To find the pressure that gives MgSe (rock salt) a density of 4.25 g/cm³ within 0.02 g/cm³, I ran PBEsol calculations in Quantum ESPRESSO. The setup allows runs at 0, 1.5, 3, 4.5 and 6 GPa and at no other settings.

At 6 GPa, the first run gives 4.58 g/cm³. The value so far is too high. Since pressure raises the density, the next run was 4.5 GPa, which gave 4.50 g/cm³. From a straight line through the last two points, the target falls at about -0.2 GPa. At 0 GPa, the nearest setting, the result is 4.24 g/cm³. That is within the tolerance of the target, so the search ends here.